**Candidates for a target electron affinity among films that contain carbon**

Among 14 films that contain carbon, a crystal with an electron affinity of 2.312 eV ± 0.100 eV is sought. Candidates are calculated one by one with PBE in CP2K. Structures: relaxed with PBEsol prior to the calculations reported here. For each candidate, the band gap from earlier calculations is as follows.

```json
[
  {"candidate": "BaCO3(100)", "crystal structure": "C2/m", "film": "13.5 Å", "band gap (eV)": 4.0},
  {"candidate": "Ge3C(11-20)", "crystal structure": "P3m1", "film": "3.6 Å", "band gap (eV)": 0.4},
  {"candidate": "SiC(10-10)", "crystal structure": "wurtzite", "film": "16.0 Å, H-capped", "band gap (eV)": 2.6},
  {"candidate": "SnC(11-20)", "crystal structure": "wurtzite", "film": "3.6 Å, H-capped", "band gap (eV)": 4.0},
  {"candidate": "Mg3NiC4(010)", "crystal structure": "Immm", "film": "4.3 Å", "band gap (eV)": 0.6},
  {"candidate": "Si2Ge5C(11-20)", "crystal structure": "P3m1", "film": "7.5 Å", "band gap (eV)": 0.4},
  {"candidate": "TaSi3C4(11-20)", "crystal structure": "P3m1", "film": "6.3 Å", "band gap (eV)": 0.5},
  {"candidate": "Si3Ge2C(100)", "crystal structure": "Imm2", "film": "3.6 Å", "band gap (eV)": 0.8},
  {"candidate": "Y2SeC(11-20)", "crystal structure": "–", "film": "7 Å, Se at the surface", "band gap (eV)": 0.8},
  {"candidate": "KLaC2O6(010)", "crystal structure": "C2/m", "film": "10.1 Å", "band gap (eV)": 3.9},
  {"candidate": "Si3Ge3SnC(010)", "crystal structure": "Cm", "film": "3.8 Å", "band gap (eV)": 0.7},
  {"candidate": "Pt2GeCO2(010)", "crystal structure": "Pc", "film": "10.8 Å", "band gap (eV)": 0.5},
  {"candidate": "WSiC2(11-20)", "crystal structure": "P3m1", "film": "7.7 Å", "band gap (eV)": 0.0},
  {"candidate": "Hf4P4C(100)", "crystal structure": "I4/mmm", "film": "4.5 Å", "band gap (eV)": 0.6}
]
```

For films that contain carbon, earlier results indicate that the electron affinity is mostly smaller when the band gap is larger. This is used to select candidates. First, Pt2GeCO2(010) is calculated, giving 5.637 eV. The value is above the target. The next candidate, BaCO3(100), has a larger band gap (4.0 eV) and gives 1.341 eV. Since the result falls short of the target, the search turns to SiC(10-10), whose band gap is smaller, at 2.6 eV. Its result is 2.325 eV. This meets the target within the tolerance, and the search among the crystals ends here.